**Which of the crystals of space group P3m1 has the longitudinal speed of sound I want?**

The task: find among 10 crystals of space group P3m1 one whose longitudinal speed of sound is 3.27 km/s, within 0.20 km/s. I worked through the candidates one at a time with PET-OMAD-S in UPET.

For each candidate, the mean nearest-neighbour distance is known from earlier calculations. Here are the values.

| candidate | mean nearest-neighbour distance (Å) |
|---|---|
| Zn4TeSe2S | 2.42 |
| AlGaBP3 | 2.16 |
| HfTiWN3 | 2.16 |
| Ga3BiSbP | 2.52 |
| Cd3Te2Se | 2.72 |
| Mg2Zn2TeS3 | 2.42 |
| In6As5P | 2.61 |
| CuAgPdBi | 2.70 |
| InCuAu2Sb | 2.70 |
| Zr2MoC2N | 2.23 |

Among crystals of space group P3m1, earlier results suggest that a larger mean nearest-neighbour distance mostly goes with a lower longitudinal speed of sound. That gave me a way to choose.

The search opens with Zr2MoC2N, whose longitudinal speed of sound turns out to be 7.72 km/s. That is too high, so next comes a crystal with a larger mean nearest-neighbour distance: Cd3Te2Se, with 2.72 Å. It gives 3.28 km/s. This is the crystal I was looking for, and the search ends after two runs.